We have been working through 10 crystals that contain rubidium to find one with a band gap of 3.3 eV, within 0.1 eV, by calculating the band gap of each candidate in turn with HSE06@PBE in GPAW. We took the crystal structures as relaxed earlier with PBEsol.

Below, each candidate appears with its mean atomic mass, which was available from the outset.

| candidate | structure | mean atomic mass (u) |
|---|---|---|
| Rb2Hf2O5 | P4/mmm | 68 |
| CsRbZrI3Br3 | C2 | 103 |
| Rb4ZrSe4 | P-43m | 83 |
| RbLiTa2O6 | R32 | 55 |
| RbLaS2 | R-3m | 72 |
| RbLuS2 | R-3m | 81 |
| RbAg3Br4 | Pm-3m | 91 |
| RbLaTa2O7 | P4/mmm | 63 |
| Rb2PtTe2 | Immm | 124 |
| Rb2LiRhBr6 | P-3m1 | 76 |

Within crystals that contain rubidium, earlier results show the mean atomic mass and the band gap moving in opposite directions for the most part, with a higher mean atomic mass mostly meaning a smaller band gap, and this informed the order of the search.

Our starting point was Rb2PtTe2, for which the calculation gave 1.5 eV. The result was too low. We therefore chose a candidate with a lower mean atomic mass, RbLuS2 with 81 u, and obtained 3.3 eV. That matches the target of 3.3 eV, and the search was complete.